The task: find the share of Lu replaced by Sc that gives Lu3TaO7 (C222_1) a formation energy of -3.453 eV/atom, within 0.009 eV/atom. We calculate with MACE-MPA-0 in MACE. Only a fixed set of settings is available: 0, 33.3, 66.7, 83.3 and 100 %.

The first run, at 83.3 %, gives -3.471 eV/atom. We fall short of the target. A second run at 100 % shows the direction. It gives -3.427 eV/atom. The target of -3.453 eV/atom sits between the results of 83.3 % and 100 %, two adjacent settings. Neither is close enough. So the search stops here. The nearer one is 83.3 %, which gives -3.471 eV/atom. A straight line between them meets the target at about 90 %.